The aim is to find the pressure at which the minimum direct gap of Li2HfPbSe4 (Pmm2) reaches 0.98 eV, within 0.02 eV. Calculations with GLLB-SC in GPAW 26.7.0 are used to answer this. For the relaxation of the structures, which was done first, PBEsol was used. Because the runs were restricted to 0, 1, 2 and 3 GPa, intermediate settings are not considered here.

A first calculation is made at 3 GPa and gives 0.86 eV. Because the opening run at the extreme end of the range already produced a value below the target, the search could move in one direction only. At 1 GPa the result was 1.10 eV. Drawing a straight line through the two most recent results puts the target near 2.0 GPa. The closest setting that can be used, 2 GPa, yields 0.98 eV. That value is acceptable, and the search is complete.

Listed in the table that follows are all of the runs discussed above, from first to last.

| pressure (GPa) | minimum direct gap (eV) |
|---|---|
| 3 | 0.86 |
| 1 | 1.10 |
| 2 | 0.98 |